Calculations with LDA in VASP are used to find the biaxial strain in the (11-20) plane at which the band gap of LiTaO3 (R3c) comes to 3.674 eV, within 0.020 eV. The crystal structures had been relaxed with PBEsol before these calculations were made. Calculations can be carried out only at the following settings: -2.4, -1.2, 0, +1.2 and +2.4 %.

A first run was made at 0 %, giving 3.735 eV.
A second run at −1.2 % was needed, because the value was too high and one run alone gives no direction. It yielded 3.759 eV.
A linear estimate from the last two runs places the target near +3.0 %. The closest available setting is +2.4 %, where 3.541 eV was obtained.
As the target is enclosed by the runs at 0 % and +2.4 %, the setting +1.2 % between them was chosen. It gave 3.623 eV.
The search is concluded without a suitable setting being found. The target, 3.674 eV, falls between the results for 0 % and +1.2 %, but both lie outside the tolerance. The best result is 3.623 eV, obtained with +1.2 %, and the target would be reached at about +0.7 % by linear interpolation.